Target: a lattice parameter a of 14.4346 Å for Si3Ge (Cm), within 0.0200 Å. Setting: share of Si replaced by P. Method: PBE in GPAW 26.7.0. For this, the options are 0, 4.17, 8.33 and 16.67 %, with nothing outside that list.

At 4.17 %, the first result is 14.4922 Å.

This is too high, and the right direction is not yet known. At 8.33 %, the second run gives 14.4287 Å.

This result is within tolerance, and the search is done.